Using VASP with r2SCAN+rVV10, we go through 11 crystals that contain lead, one at a time, to find a Young's modulus of 17 GPa within 2 GPa. From earlier calculations we already know the volume per atom of each candidate:

| candidate | structure | volume per atom (Å³) |
|---|---|---|
| PbAs2O6 | P-31m | 12.598 |
| SnPbO2 | P4/nmm | 18.637 |
| PbF2 | fluorite | 17.057 |
| PbI2 | P3m1 | 42.670 |
| MgPbO2 | P4mm | 17.172 |
| SiPbC2 | P-6m2 | 18.197 |
| SnPb3O6 | R3 | 16.594 |
| Pb3Te2Se | P-3m1 | 32.447 |
| PbSe | P6_3mc | 31.988 |
| PbS | NiAs type | 26.592 |
| SnPbBr4 | R-3m | 34.326 |

Earlier results for crystals that contain lead show that those with a larger volume per atom mostly have a lower Young's modulus. We use this to guide the choice. For SnPb3O6, the first candidate, we obtain 68 GPa. We need to come down, so we try a larger volume per atom: PbS at 26.592 Å³, which gives 72 GPa. This time the rule of thumb fails: PbS takes us further from the target, which shows that the volume per atom alone does not decide the outcome. We continue. Since the result is above the target, we pick a crystal with a larger volume per atom, namely PbI2 (42.670 Å³). It gives 17 GPa. This is close enough, so the search ends with this crystal after three runs.